# A search over strain along [100] under uniaxial stress for a given product of resistivity and mean free path in Ga (Cmce)

At what strain along [100] under uniaxial stress does the product of resistivity and mean free path of Ga (Cmce) come to 19.326 ×10⁻¹⁶ Ω m², within 0.200 ×10⁻¹⁶ Ω m²? Calculations with r2SCAN in the unnamed code will settle this. It is worth stating the constraint explicitly: the only settings available for runs are -1, -0.5, 0, +0.5 and +1 %.

At 0 %, the starting point, the result is 20.415 ×10⁻¹⁶ Ω m². We are too high, but one run does not show which direction lowers the value. A second run at −0.5 % gives 21.074 ×10⁻¹⁶ Ω m². Treating the last two runs as lying on a straight line, the target falls at about +0.83 %. At +1 %, the nearest available setting, we find 18.799 ×10⁻¹⁶ Ω m². If we draw a straight line through the last two points, it meets the target near +0.65 %. We take +0.5 %, the closest setting we have, and obtain 19.206 ×10⁻¹⁶ Ω m². With 19.206 ×10⁻¹⁶ Ω m² at +0.5 %, the target is met. In total we needed four runs.

It helps to have the runs side by side, so here they are in the order in which they were performed.

```
strain (%)	resistivity × mean free path (×10⁻¹⁶ Ω m²)
0	20.415
-0.5	21.074
1	18.799
0.5	19.206
```